**Control of the pressure to set the volume per atom of ZnGa4HgS8 (C2)**

We determine the pressure at which the volume per atom of ZnGa4HgS8 (C2) reaches 19.92 Å³ within 0.10 Å³, using PBE calculations in VASP. Calculations are available only at the following settings: 0, 1.5, 3 and 6 GPa.

An initial run at 0 GPa gives 22.30 Å³.

It is known that pressure lowers the volume per atom. As the value so far is too high, the search moves to 1.5 GPa, which gives 21.56 Å³.

The linear estimate is 4.8 GPa. The nearest setting, 6 GPa, is calculated next and gives 19.90 Å³.

As this is within tolerance of the target value, no further runs are needed.

The runs, in chronological order, are summarized in the following table.

| pressure (GPa) | volume per atom (Å³) |
|---|---|
| 0 | 22.30 |
| 1.5 | 21.56 |
| 6 | 19.90 |